**Tuning the band gap of TiSi2O6 (C222) by pressure**

This study addressed the pressure required for a band gap of 5.051 eV in TiSi2O6 (C222), within 0.020 eV. The band gap was calculated with mBJ using VASP 6.6.1. Prior to these calculations, the structures were relaxed with PBE. Only the settings 0, 3, 6 and 12 GPa were available for the calculations.

The starting point was 0 GPa, with a result of 4.858 eV. An extreme setting was used first, and its result was too low. This left settings on one side only. Of these, 6 GPa was calculated next, with a result of 5.204 eV.

A linear estimate from the last two runs placed the target near 3.3 GPa. The run at 3 GPa, the closest available setting, yielded 5.045 eV. The result was accordingly accepted as matching the target of 5.051 eV, and the search was stopped.